**Search among crystals of space group R-3m that contain oxygen for a crystal with a prescribed minimum direct gap**

The search concerned 12 crystals of space group R-3m that contain oxygen. A minimum direct gap of 1.1 eV, with a tolerance of 0.1 eV, was to be found, and the candidates were calculated one at a time at the WC level with SIESTA 5.4.2.

Values of formation energy from earlier calculations are collected below for all candidates.

```
candidate,formation energy (eV/atom)
KCu3O2,-0.57
Na7AgO4,-0.99
Sr3Bi2O8,-1.74
NaBiO2,-1.38
Cu7AgO4,-0.36
Ba2SO,-2.53
Sr3V2O8,-3.04
CaHgO2,-1.88
CdHgO2,-0.78
KYO2,-2.98
LiBiO2,-1.40
NaCu3O2,-0.61
```

The selection is guided by earlier results for crystals of space group R-3m that contain oxygen, in which a higher formation energy mostly went with a smaller minimum direct gap.

For CdHgO2, calculated first, the result was 0.2 eV. Since the last result was too low, a candidate with a lower formation energy was taken. For LiBiO2 (-1.40 eV/atom), 1.3 eV was obtained. A linear estimate from the last two results indicated a formation energy of about -1.29 eV/atom. The nearest remaining candidate, NaBiO2 (-1.38 eV/atom), yielded 1.4 eV. For NaBiO2, the deviation from the target increased, in contradiction to the rule of thumb. Factors other than the formation energy must contribute, and further candidates were considered. A result above the target was obtained, so Na7AgO4 was selected, having a higher formation energy of -0.99 eV/atom. The calculation gave 1.1 eV. The target of 1.1 eV is thus met within the tolerance, and the search is concluded after four runs.